Effect of thickness of a film with (11-20) faces on the surface energy of GaAlAs2 (R3m)

Sought here is the thickness of a film with (11-20) faces at which GaAlAs2 (R3m) attains a surface energy of 0.766 J/m², within 0.002 J/m², as calculated with PBEsol in GPAW. Only the following settings are available for the runs: 4, 8, 12 and 16 Å.

Starting at 8 Å, the calculation yields 0.746 J/m². With the value below the target and only one run so far, a second run at 16 Å is needed. It yields 0.765 J/m². Since the result falls within the tolerance of the target, the search ends.